The formation energy of crystals that contain tungsten: a search for a target value

The task is to find, among 14 crystals that contain tungsten, one whose formation energy equals -0.3847 eV/atom within 0.0700 eV/atom. Calculations with r2SCAN in GPAW 26.7.0 are done one candidate at a time. We already know the mean atomic mass of all candidates. It is listed below.

```
candidate           mean atomic mass (u)
NbW3Si8 (Cmmm)                        72
TaCrWN3 (P3m1)                        76
TiTaCo9W (P3m1)                       79
W2MoSi5Ge (Cm)                        75
WSnO5 (I4mm)                          55
Ti2Cu5AgW2 (P4mm)                     89
CrWO6 (Imma)                          41
TiRuWN3 (Pm)                          62
VW3Si8 (Cmmm)                         69
W3MoSi7Ge (Pmm2)                      76
WMo (Imma)                           140
TaW4Mo3 (Cmmm)                       151
HfW2SnO10 (Pm)                        59
Ta2NbWMo2C3N3 (Cm)                    76
```

Earlier results for crystals that contain tungsten show a pattern. Those with a higher mean atomic mass mostly have a higher formation energy. This guides the choice of candidates. First, WMo is calculated. Its formation energy is -0.0033 eV/atom. This is too high. The next candidate should have a lower mean atomic mass. We take Ti2Cu5AgW2, with a mean atomic mass of 89 u. It gives 0.1257 eV/atom. Against expectation, Ti2Cu5AgW2 moved away from the target. The mean atomic mass is a useful guide, but not a complete one. We proceed. To bring the result down, we take a crystal with a lower mean atomic mass, namely VW3Si8 at 69 u. Its result is -0.3286 eV/atom. The result matches the target of -0.3847 eV/atom. This crystal is the one sought.